## Finding the biaxial strain in the (0001) plane that gives BAs (wurtzite) the mean nearest-neighbour distance we want

So, for BAs (wurtzite): which biaxial strain in the (0001) plane brings its mean nearest-neighbour distance to 2.03 Å, to within 0.01 Å? We'll work it out with WC, using GPAW 26.7.0. Keep in mind that the choices are -2, -1, 0, +1 and +2 %. We can't do a run at any other setting.

The first run, at 0 %, gives 2.06 Å. The value so far is too high, and we know that stretching a crystal usually moves its atoms apart. That points us to -2 %, which gives 2.03 Å. That lands inside the tolerance around the target of 2.03 Å, so we stop.